Which of the 10 crystals of four elements has a minimum direct gap of 4.2 eV, give or take 0.1 eV? I checked one candidate at a time with PBEsol0 calculations in the unnamed plane-wave code. Relaxation of the structures was done earlier, with r2SCAN.

Below is the mean atomic mass of each candidate, which was known beforehand.

| candidate | structure | mean atomic mass (u) |
|---|---|---|
| AlGaBN3 | P3m1 | 25 |
| GaInBN3 | P3m1 | 40 |
| LaLuAl2O6 | I-42m | 46 |
| Ba2ZrTiO6 | P4/mmm | 51 |
| Ba3In2Se3O3 | Imm2 | 84 |
| ScAlGa2O6 | Cm | 31 |
| YScIn2N4 | R-3m | 52 |
| ScGaBN3 | P3m1 | 28 |
| ScAlGa4N6 | Cm | 36 |
| AlGa2InO6 | Cm | 38 |

To choose, I relied on what earlier results show for crystals of four elements: where the mean atomic mass is higher, the minimum direct gap is mostly smaller.

ScAlGa2O6 came first and gave 5.5 eV.

The value was above the target. Going to a higher mean atomic mass meant LaLuAl2O6, at 46 u, which gave 6.0 eV.

For LaLuAl2O6 the result went the opposite way from what the mean atomic mass suggested, so the mean atomic mass is not the only factor. Since the result was too high, I moved to a crystal with a higher mean atomic mass, YScIn2N4 (52 u), and got 3.6 eV.

A linear estimate from the last two results gives a mean atomic mass of about 50 u. The nearest candidate still left was Ba2ZrTiO6 (51 u), which gave 4.2 eV.

That puts it within the tolerance, so I stopped the search with this crystal.